Target: a density of 7.114 g/cm³ for Ba2ZrPbO6 (P4/mmm), give or take 0.020 g/cm³. The setting to find is the biaxial strain in the (001) plane. Calculations are done with PBEsol in the unnamed plane-wave code. The available settings are -1.2, 0, +1.2 and +2.4 %. There are no runs at any other setting.

We start at 0 %. That gives 7.368 g/cm³. The value so far is too high. Since stretching a crystal usually lowers its density, the next setting to try is +2.4 %, on the side that this points to. It gives 7.114 g/cm³. This lies within the tolerance of the target, and the search is done.